## On the pressure required for a given band gap of BePb4Se4S (I4mm)

At what pressure does the band gap of BePb4Se4S (I4mm) reach 0.40 eV, to within 0.01 eV? This question is addressed here by calculations with rev-vdW-DF2 in Quantum ESPRESSO. The set of settings at which calculations were possible is limited to 0, 1.5, 3 and 4.5 GPa.

The first calculation, at 0 GPa, gives 0.45 eV.

A value that is too high at an extreme setting leaves only one direction open. Accordingly, 1.5 GPa was examined next, and it gave 0.40 eV. This lies within the tolerance around the target of 0.40 eV, and the search ends after two runs.